The biaxial strain in the (0001) plane is sought at which the strain normal to the plane of AlAg (WC type) comes to 0.77 %, within 0.20 %. The strain normal to the plane is calculated with PBEsol in GPAW. Only the settings -2, -1, +1 and +2 % are available for calculation.

Run 1 (+2 %): -1.83 %. The value so far is too low. Since a crystal that is stretched in a plane usually gets thinner across it, the next setting is -1 %, on the side this indicates. It gives 0.82 %. The target is 0.77 %, and this result is within the tolerance. Total: two runs. For exactly 0.77 %, interpolation between runs points to about -0.94 %.